At which biaxial strain in the (001) plane does the mean nearest-neighbour distance of InNi2Sn (Heusler) reach 2.7529 Å, within 0.0010 Å? This is determined by calculations with PBE in VASP 6.6.1. No settings other than -2, -1, 0, +1 and +2 % were considered in the calculations.

The value obtained in the first run, at 0 %, is 2.7459 Å. The next run used +2 %, which gave 2.7600 Å. This setting was chosen on the side indicated by physics, since stretching a crystal usually moves its atoms apart and the preceding value was too low. The target is estimated at about +1.0 % by a straight line through the two latest runs. The nearest setting that can be used is +1 %, and it gives 2.7528 Å. The deviation from the target is within the tolerance. The search was therefore closed.